Among 11 crystals of three elements, a crystal is sought whose mean nearest-neighbour distance is 2.6380 Å, to within 0.0200 Å. For this purpose the mean nearest-neighbour distance is calculated candidate by candidate with LDA using VASP.

The table below lists the known mean atomic mass of each candidate.

| candidate | mean atomic mass (u) |
|---|---|
| V6SnPb (Pm-3) | 78.9 |
| Cu3Ag3Sn2 (Pm) | 94.0 |
| Ti3WN4 (P-3m1) | 47.9 |
| Fe3Pd4Pt (I4/mmm) | 98.5 |
| NiAuSn (I4/mmm) | 124.8 |
| Li2AuBi (Heusler) | 105.0 |
| Pt4Si3Ge (R3m) | 117.2 |
| Ti3NiSi4 (Pm) | 39.3 |
| Mg3Hf3Tl2 (Amm2) | 127.1 |
| WMoSe4 (P-6m2) | 99.3 |
| ZnHg6S7 (I-4m2) | 106.7 |

In earlier results for crystals of three elements, the mean nearest-neighbour distance mostly rises with the mean atomic mass, a higher mean atomic mass going with a larger mean nearest-neighbour distance. This trend guides the selection.

The first candidate is Ti3WN4, for which a mean nearest-neighbour distance of 2.1152 Å is obtained. This result is too low, so a crystal with a higher mean atomic mass is taken next: Pt4Si3Ge, with a mean atomic mass of 117.2 u. It gives 2.4860 Å. Since the value falls short of the target, a candidate with a higher mean atomic mass is chosen, namely Mg3Hf3Tl2 (127.1 u). The calculation yields 2.9476 Å. A straight line through the last two points meets the target at a mean atomic mass of about 120.5 u. The candidate nearest to this among those left is NiAuSn (124.8 u), which gives 2.6394 Å. The result lies within the tolerance of the target, so this is the crystal that was looked for, and the search is concluded after four runs.